Among 12 crystals of space group P4/mmm, we look for one with a density of 4.51 g/cm³ ± 0.30 g/cm³. Candidates are calculated one by one with SevenNet-0 in SevenNet 0.13.0.

The mean atomic mass of each candidate is already known:

| candidate | mean atomic mass (u) |
|---|---|
| SrCaNb2O6 | 41.0 |
| Sr2CeWS6 | 69.2 |
| Y2CoSn8 | 107.9 |
| EuNb2O6 | 48.2 |
| Ta3WMo2 | 153.1 |
| Zn2PdPt | 108.1 |
| ZrNbPb2O6 | 69.5 |
| Ba2TaAsO6 | 62.7 |
| Mn5Ni4Pt | 70.5 |
| Fe2PtRu | 102.0 |
| MgZrAl2O6 | 26.5 |
| SnPbBi2O6 | 84.0 |

Earlier results for crystals of space group P4/mmm show that those with a higher mean atomic mass mostly have a higher density. This guides the choice.

The first candidate is Ba2TaAsO6, with a density of 7.19 g/cm³. The result lies above the target. A crystal with a lower mean atomic mass comes next, SrCaNb2O6 (41.0 u), and gives 5.05 g/cm³. Drawing a straight line through the last two points gives a mean atomic mass of about 35.5 u for the target. MgZrAl2O6, with 26.5 u, is the nearest remaining candidate and gives 4.50 g/cm³. This crystal is the match, and the search concludes.